**Finding a target formation energy among crystals that contain boron**

In this part I wanted to find out which of 10 crystals that contain boron has a formation energy of -0.453 eV/atom, within 0.100 eV/atom. I calculated the formation energy for one candidate at a time with PBE+D3 in VASP.

I started from earlier calculations of the mean nearest-neighbour distance, which I collected for all candidates in this table:

| candidate | structure | mean nearest-neighbour distance (Å) |
|---|---|---|
| KBe2BO3F2 | R32 | 1.6042 |
| BP | rock salt | 2.1447 |
| AlB3P4 | P-6m2 | 1.9856 |
| AlB3N4 | P-6m2 | 1.5633 |
| BP | NiAs type | 2.1601 |
| KBe2BO3F2 | R-3c | 1.6041 |
| GaBP2 | P3m1 | 2.0803 |
| B2PN | Cm | 1.6151 |
| InBP2 | P3m1 | 2.1308 |
| BP | zinc blende | 1.9587 |

Earlier results for crystals that contain boron show that those with a larger mean nearest-neighbour distance mostly have a higher formation energy. I used this to guide my choice.

For BP (rock salt), the first candidate, I got a formation energy of 0.581 eV/atom. This was too high, so I chose a crystal with a smaller mean nearest-neighbour distance next: BP (zinc blende), whose mean nearest-neighbour distance is 1.9587 Å. It gave -0.463 eV/atom. So the answer is BP (zinc blende), with -0.463 eV/atom. This took two runs.